**Finding the pressure that gives C (diamond) the right minimum direct gap**

At what pressure does C (diamond) arrive at a minimum direct gap of 7.140 eV, give or take 0.010 eV? The search below answers this with SCC-DFTB calculations in DFTB+. Because runs can only be performed at 0, 4, 8, 12 and 16 GPa, the question comes down to choosing among these settings.

To begin with, a run at 0 GPa gives 6.935 eV.

The search began at the edge of the range, where the result turned out too low. That narrowed the options to settings on one side only, and the following run, with 8 GPa, gives 7.037 eV.

A linear estimate from the last two runs points to roughly 16.1 GPa, so the next run uses the nearest available setting, 16 GPa, and yields 7.134 eV.

That is within the tolerance, so the search ends there, after three runs.